Calculations with r2SCAN in VASP 6.6.1 are used to find the biaxial strain in the (0001) plane at which the in-plane stress of Cr2SbTe (P-6m2) comes to 3.0 GPa, allowing a deviation of 0.3 GPa. Calculations can be performed only at the following settings: -2.4, -1.2, +1.2 and +2.4 %.

A first calculation at -2.4 % yields -3.0 GPa. The next run uses -1.2 % and gives -1.5 GPa. This setting was chosen because the value so far was too low, and more stretching needs more tensile stress. According to a straight line through the last two points, the target lies at about +2.4 %. Of the available settings, +2.4 % is nearest. It yields 2.9 GPa. The deviation from the target is within the tolerance, and the search ends here.